For Mg2Sn (antifluorite), the pressure is varied until the lattice parameter a comes to 6.6147 Å within 0.0040 Å. Runs use GPAW with LDA. Only the settings 0, 0.5, 1 and 2 GPa are available for runs.

The search starts at 2 GPa with a result of 6.5734 Å. The current value is too low. Since pressure usually shortens the lattice parameters, the next run uses 1 GPa, which gives 6.6149 Å. That is close enough to 6.6147 Å, and no further runs are made.